Our question is which of 8 crystals that contain aluminium has a minimum direct gap of 4.240 eV, allowing a tolerance of 0.200 eV. We calculate the minimum direct gap with PBEsol+D3(BJ) in the unnamed plane-wave code, one candidate after another.

We can draw on earlier calculations here, since they give the formation energy of every candidate. The table that follows summarizes them.

| candidate | structure | formation energy (eV/atom) |
|---|---|---|
| Al2O3 | C2/m | -3.10 |
| Mg2Al2Se5 | P-3m1 | -0.99 |
| Al2O3 | R-3c | -3.16 |
| AlAuS2 | P6_3/mmc | -0.81 |
| Al2O3 | R-3 | -3.08 |
| AlCuS2 | P6_3/mmc | -0.77 |
| AlB3P2N2 | Pmm2 | -0.19 |
| Al2O3 | R3m | -3.04 |

We can let earlier results guide the search. Among crystals that contain aluminium, those with a higher formation energy have mostly shown a smaller minimum direct gap. The first candidate is Al2O3 (R-3), and the calculation gives a minimum direct gap of 6.023 eV. Since the result is too high, the next candidate should have a higher formation energy. Al2O3 (R3m), at -3.04 eV/atom, gives 4.195 eV. So this is the crystal we were looking for, with a result close enough to 4.240 eV. The search took two runs.